Using GLLB-SC in GPAW, we will search for the biaxial strain in its plane at which the band gap of BiSbTe3 (single layer) comes to 1.382 eV, allowing a deviation of 0.010 eV. These calculations start from structures that had already been relaxed with PBEsol. Keep in mind that runs can only be done at the following settings: 0, +0.5, +1 and +2 %.

To begin, a run at 0 % yields 1.433 eV. Because we started at an extreme setting and the result was too high, there is only one direction left to go. Next comes +1 %, which gives 1.315 eV. From the last two runs, a linear estimate puts the target at roughly +0.43 %. We take +0.5 %, the nearest available setting, and obtain 1.378 eV. We are now within the tolerance, which ends the search after three runs.